At what biaxial strain in the (001) plane does the density of SrTa2Bi2O9 (I4/mmm) reach 8.887 g/cm³, to within 0.010 g/cm³? We answer this with calculations using r2SCAN in VASP. The choice is restricted to -3, -2, -1 and 0 %, since these are the only settings at which a run can be made.

The first run, at -3 %, gives 9.150 g/cm³.

So far the value is too high. Physics gives a clear hint here: stretching a crystal usually lowers its density. Following that hint, we move to -1 % and obtain 8.977 g/cm³.

Drawing a straight line through the last two results, we expect the target at roughly 0.0 %. We run at 0 %, the closest available setting, and obtain 8.891 g/cm³.

The search is finished, since this value is close enough to 8.887 g/cm³. It took three runs.

All of these runs are gathered in the table that follows, listed in the order in which they were done.

```
strain (%)	density (g/cm³)
-3	9.150
-1	8.977
0	8.891
```